This entry records a search for the pressure at which AlIn6Sb4P3 (R3m) attains a maximum zone-centre phonon frequency without LO shift of 311.7 cm⁻¹ to within 0.7 cm⁻¹, using PET-OMat-S in UPET. For this question the available runs cover 0, 0.5, 1 and 1.5 GPa only.

The first run, at 0.5 GPa, gives 310.1 cm⁻¹. The value lies below the target. With only one point it is unclear in which direction to move, so the next run is at 0 GPa. It gives 306.6 cm⁻¹. Moving in that direction took the value further from the target, so the next run is made at 1 GPa, in the opposite direction, and gives 313.7 cm⁻¹. The search ends without a setting inside the tolerance. The target of 311.7 cm⁻¹ lies between the results for 0.5 GPa and 1 GPa, which are neighbours among the available settings, but both miss it. The closest is 0.5 GPa, with 310.1 cm⁻¹. Interpolating linearly between them places the target at roughly 0.72 GPa.

The runs described above are listed in the table below in the order in which they were made.

```json
[
  {"pressure (GPa)": 0.5, "max. phonon at Γ, no LO shift (cm⁻¹)": 310.1},
  {"pressure (GPa)": 0, "max. phonon at Γ, no LO shift (cm⁻¹)": 306.6},
  {"pressure (GPa)": 1, "max. phonon at Γ, no LO shift (cm⁻¹)": 313.7}
]
```